We search for the pressure at which the mean nearest-neighbour distance of Ga2BiAs (P-4m2) reaches 2.7165 Å within 0.0010 Å, using PBEsol calculations in the unnamed plane-wave code. The available settings are limited to 0, 0.5, 1, 1.5 and 2 GPa.

At 0.5 GPa, the first calculation yields 2.7187 Å. We know that pressure usually brings the atoms closer together. As the present value is too high, the search continues with 1.5 GPa and obtains 2.7074 Å. The runs at 0.5 GPa and 1.5 GPa fall on either side of the target. We choose 1 GPa, between them, and find 2.7130 Å. No setting meets the tolerance. The target of 2.7165 Å lies between the results for 0.5 GPa and 1 GPa, which are neighbouring settings, but neither result falls within the tolerance. The closer of the two is 0.5 GPa, with 2.7187 Å. A linear interpolation between the two results reaches the target at about 0.69 GPa.